## Searching crystals that contain cadmium for a given electronic permittivity

I wanted one of 11 crystals that contain cadmium with an electronic permittivity of 2.59, within 0.20. The candidates were calculated one by one with PBE in Quantum ESPRESSO.

Earlier calculations give the following band gap for the candidates:

| candidate | structure | band gap (eV) |
|---|---|---|
| CsRbCd2F6 | Fm-3m | 3.2 |
| BeCdSi2P4 | I-4 | 1.4 |
| CdCO3 | R-3c | 2.6 |
| CaCdF4 | P4/mmm | 4.0 |
| CdPtF6 | R-3 | 2.0 |
| RbScCdN2 | P-4m2 | 0.4 |
| MgCd2S3 | P3m1 | 1.5 |
| CdZnS2 | Pmn2_1 | 1.4 |
| MgCdTe2 | P-4m2 | 1.4 |
| CdHClO | P6_3mc | 2.4 |
| Sr3CdF8 | Pm-3m | 4.7 |

For crystals that contain cadmium, earlier results suggest that those with a larger band gap mostly have a lower electronic permittivity. That helps narrow down which candidate to try.

1. Starting with CdZnS2, the calculated electronic permittivity is 6.06.
2. Too high. Moving to a larger band gap, the next candidate is CdCO3 (2.6 eV), which gives 3.35.
3. The linear estimate from the last two results is a band gap of about 2.9 eV. CsRbCd2F6 comes closest among those left, with 3.2 eV, and gives 2.51.

This one meets the target of 2.59, so the search ends here after three runs.